Calculations with PET-MAD-S 1.6 in UPET 0.3.1 are used to locate the pressure at which the lattice parameter a of MgIrAs2 (R3m) reaches 3.940 Å to within 0.002 Å. Runs are limited to 0, 1.5, 3, 4.5 and 6 GPa, and no intermediate settings are available.

At 0 GPa, the starting point, the result is 3.983 Å.

Physically, pressure usually shortens the lattice parameters. As the value so far is too high, the next run was made with 3 GPa, which yields 3.940 Å.

With this, the target of 3.940 Å is met within the tolerance, and the search stops here.